The target is a volume per atom of 12.401 Å³ for TiVMnCo (P4mm), with a tolerance of 0.020 Å³. The biaxial strain in the (001) plane is varied, and each setting is calculated with PBE in VASP. Only the values -0.75, 0, +0.75 and +1.5 % can be sampled in the calculations.

We start at 0 %. The result is 12.515 Å³. The value is too high at this point. We moved to −0.75 %, since stretching a crystal usually gives it more volume. The new value is 12.408 Å³. The result is within the tolerance, so the search stops. In total we made two runs.